This entry looks for the biaxial strain in the (001) plane at which GaAlSb2 (P-4m2) has a minimum direct gap of 0.29 eV, within 0.01 eV. The runs use PBEsol in FLEUR MaX-R8.1. The choice of setting is limited to 0, +0.75, +1.5 and +2.25 %.

At +0.75 %, the first result is 0.40 eV.

This is too high. One run does not show which way to go, so a second run is made at +2.25 %. It gives 0.20 eV.

A straight line through the last two runs reaches the target at about +1.58 %. The nearest available setting is +1.5 %. It gives 0.29 eV.

The target is met at +1.5 %, where the value is 0.29 eV.